### Tuning the volume per atom of Li2GaRh (F-43m) by biaxial strain in the (001) plane

At which biaxial strain in the (001) plane does the volume per atom of Li2GaRh (F-43m) come to 13.09 Å³, within 0.02 Å³? We answer this with HSE06 calculations in VASP. Calculations are available only at -2.4, -1.2, 0, +1.2 and +2.4 %.

Starting at 0 %, we obtain 13.13 Å³. The value so far is too high. Since stretching a crystal usually gives it more volume, the next run used -1.2 %, which gave 13.09 Å³. This value falls within the tolerance, and no further runs are needed.